## Searching crystals of space group Pm for a given band gap

Here the aim is to find, among 8 crystals of space group Pm, one with a band gap of 0.493 eV, within 0.070 eV. The calculations use PBE+D3 in GPAW and cover one candidate at a time. The geometry of each crystal was relaxed beforehand, using PBE. The table lists each candidate with its mean atomic mass, which is already known.

| candidate | mean atomic mass (u) |
|---|---|
| Si2GeSn2CN8 | 35.02 |
| AlIn3As2P2 | 72.90 |
| Na2SbH2I | 49.44 |
| KNaTe2H2 | 53.22 |
| AlInAsP | 61.92 |
| Al2GaBN4 | 23.82 |
| GeSn2C3N8 | 32.72 |
| Ce2Br3Cl3 | 78.29 |

Earlier work on crystals of space group Pm gives a rule. A higher mean atomic mass mostly means a smaller band gap. The search follows this rule.

1. AlInAsP is the first candidate. Its band gap is 0.892 eV.
2. This lies above the target. A crystal with a higher mean atomic mass is tried next: AlIn3As2P2, at 72.90 u. The result is 0.446 eV.

This crystal fits. Two runs were made in all.